## Finding a crystal with the wanted Debye temperature among crystals of space group P-62m

I looked for a crystal among 9 crystals of space group P-62m with a Debye temperature of 360.69 K, give or take 8.00 K. Each candidate was calculated in turn with PET-OMat-S in UPET.

This table gives the mean atomic mass of each candidate, known before the search.

| candidate | mean atomic mass (u) |
|---|---|
| NbVCrN3 | 39.64 |
| Ta5NbN6 | 90.14 |
| CoWGe | 105.13 |
| HfIrSi | 132.93 |
| GaPt2 | 153.29 |
| Ti3Ta3SiGe2 | 95.53 |
| Ti3Pt3Si2Ge | 95.29 |
| TaMnSi | 87.99 |
| Mo6Si2Ge | 78.28 |

I chose the next candidate using a trend from earlier results for crystals of space group P-62m: where the mean atomic mass is higher, the Debye temperature is mostly lower.

I began with TaMnSi and got 460.08 K. Above the target, so I went to a higher mean atomic mass. CoWGe (105.13 u) gives 377.76 K. To bring the value down I chose HfIrSi, with a higher mean atomic mass (132.93 u). It gives 359.09 K. This crystal fits the target within the tolerance, and I stopped the search after three runs.